Finding the share of Se replaced by S at which the lattice parameter c of CuSe2 (Pnnm) is 3.803 Å, within 0.003 Å, took several PBE calculations in VASP, which I describe below. I should add that I can only run the calculations at 0, 6.25, 12.5 and 25 % and at nothing in between.

The first run, at 0 %, gave 3.813 Å.

With the first run at the very end of the range and its value too high, there was just one direction left to go. 6.25 % came next and gave 3.802 Å.

Since this lies within the tolerance, the search was complete after two runs.

Interpolating between the runs, exactly 3.803 Å would be reached at about 5.68 %.